The biaxial strain in the (0001) plane at which the maximum zone-centre phonon frequency without LO shift of SiC2 (P3m1) reaches 1128.02 cm⁻¹, within 1.00 cm⁻¹, is determined from PBE calculations performed with Quantum ESPRESSO 7.5. Runs could be performed at -3.6, -2.4, -1.2 and 0 % only.

The search is started at −1.2 %, where 1111.76 cm⁻¹ is obtained. As this value lies below the target and the direction of change is not yet known, a second run is performed at −3.6 %, giving 1127.99 cm⁻¹. The tolerance is therefore satisfied, and the search was completed after two runs.